Let's find a crystal among 10 crystals of space group P4/mmm whose volume per atom is 25.7 Å³, within 0.9 Å³. We run VASP 6.6.1 with PBE on one candidate at a time. Here is the mean atomic mass of each candidate, known before the search starts.

```
candidate      mean atomic mass (u)
CsTi2BiO6                        53
MgSnTeSe                         87
Cs2CdPbBr2Cl4                    89
CaPbF4                           54
NaLiCl2                          25
LiV8Ag3                          62
LaAu3                           182
GaH2F                            23
Tl2IBr                          154
GeSb                             97
```

Among crystals of space group P4/mmm, earlier results show that a higher mean atomic mass mostly comes with a larger volume per atom. This guides which candidate we try next.

1. Our first choice is CsTi2BiO6, and we get 12.8 Å³.
2. As the result falls short of the target, GeSb, with a higher mean atomic mass of 97 u, is calculated next and gives 25.5 Å³.

This is the one, so we stop the search here.